# Finding the pressure that gives LaAuGe (P6_3mc) the wanted lattice parameter a

This section looks for the pressure that brings the lattice parameter a of LaAuGe (P6_3mc) to 4.479 Å within 0.001 Å. Each run is an r2SCAN calculation in VASP. Calculations are limited to this set: 0, 0.5, 1, 1.5 and 2 GPa.

The first run, at 1.5 GPa, gives 4.471 Å. A value that is too low has to be corrected, and because pressure usually shortens the lattice parameters, the correction means going to 0.5 GPa. That run gives 4.480 Å. This value is close enough to the target, and we stop after two runs.